The question was what strain along [100] under uniaxial stress brings the density of Nb3Al2Mo3 (Pmm2) to 7.87 g/cm³, give or take 0.01 g/cm³. I searched for the answer with PET-MAD-S 1.6 in UPET 0.3.1. Of all the settings, only -0.8, 0, +0.8 and +1.6 % are open to me for runs.

At 0 %, the first result was 7.91 g/cm³. The last result was too high, and since stretching a crystal usually lowers its density, +1.6 % was the sensible next setting. That run gave 7.84 g/cm³. A linear estimate from the two latest runs gives about +0.91 %. The nearest available setting is +0.8 %, and there the result was 7.88 g/cm³. This meets the target of 7.87 g/cm³ within the tolerance, and I ended the search after three runs.